Screening crystals of space group P3m1 that contain nitrogen by Fermi velocity

We search 10 crystals of space group P3m1 that contain nitrogen for a Fermi velocity of 5.4 ×10⁵ m/s within 0.1 ×10⁵ m/s, calculating each candidate separately with PBE in Quantum ESPRESSO 7.5. The table below shows the mean nearest-neighbour distance of each candidate, as found in earlier calculations.

```
candidate,mean nearest-neighbour distance (Å)
NbRuN2,1.987
TiWN,2.094
TaVN,2.072
AlWN2,1.908
Nb2CN,2.032
HfWCN,2.223
ZrTaCN,2.242
TaWN2,1.977
HfTiCN,2.209
TaMoN,2.145
```

The search draws on a trend from earlier results: crystals of space group P3m1 that contain nitrogen with a larger mean nearest-neighbour distance mostly have a higher Fermi velocity.

First, we calculate TaWN2 and obtain 2.7 ×10⁵ m/s. To raise the value, the next candidate is ZrTaCN, with a larger mean nearest-neighbour distance of 2.242 Å. It gives 5.3 ×10⁵ m/s. This crystal reaches the target of 5.4 ×10⁵ m/s within the tolerance, and the search stops.